**Which of the crystals of four elements meets the volume per atom requirement**

The goal is a volume per atom of 13.88 Å³, within 0.40 Å³, and the candidates are 16 crystals of four elements. Calculations with RPBE in VASP 6.6.1 are done for one candidate at a time.

The table below lists the mean atomic mass of each candidate, which is already known.

| candidate | structure | mean atomic mass (u) |
|---|---|---|
| LaAl2BiO6 | R32 | 49.8 |
| SrCaTi2O6 | Fm-3m | 31.9 |
| LaYAl2O6 | P4/mmm | 37.8 |
| Nb4Al2CN | P-3m1 | 56.5 |
| ZrHf2NbN4 | I-4m2 | 74.6 |
| ScAl2BiO6 | I-42m | 40.4 |
| Ni2PdPtSi4 | Pm | 66.4 |
| ZrHfSi2O8 | I-4m2 | 37.8 |
| WMo2TeO12 | P4 | 43.5 |
| TiNbAl4Ni2 | Pmm2 | 45.8 |
| Ni2Pt2RuSi4 | P3m1 | 80.1 |
| BiSbN2Cl2 | Cmmm | 71.6 |
| BaSrHf2O6 | Cmmm | 67.8 |
| AlBSbP | P3m1 | 47.6 |
| NbBiN2Cl2 | Cmmm | 66.8 |
| VGaSi2O8 | I-4m2 | 25.4 |

The selection is guided by a trend seen in earlier results for crystals of four elements: a higher mean atomic mass mostly comes with a larger volume per atom.

We start with AlBSbP, which gives 20.20 Å³. This is too high, so the next candidate has a lower mean atomic mass: VGaSi2O8, whose mean atomic mass is 25.4 u. It gives 9.91 Å³. From the last two results, a straight line reaches the target at a mean atomic mass of roughly 34.0 u. The remaining candidate closest to this is SrCaTi2O6, at 31.9 u, and it gives 12.33 Å³. Since the value is too low, the next choice is ScAl2BiO6, with a higher mean atomic mass of 40.4 u. The result is 10.58 Å³. With ScAl2BiO6, the value moved away from the target despite the rule of thumb, so the mean atomic mass is not the whole story. The search carries on from here. Since the value is too low, the next choice is TiNbAl4Ni2, with a higher mean atomic mass of 45.8 u. The result is 14.96 Å³. A linear estimate from the last two results places the target near a mean atomic mass of 44.5 u. The closest remaining candidate is WMo2TeO12 (43.5 u), which gives 14.03 Å³. That value is close enough to 13.88 Å³, so this crystal is the one sought, found after six runs.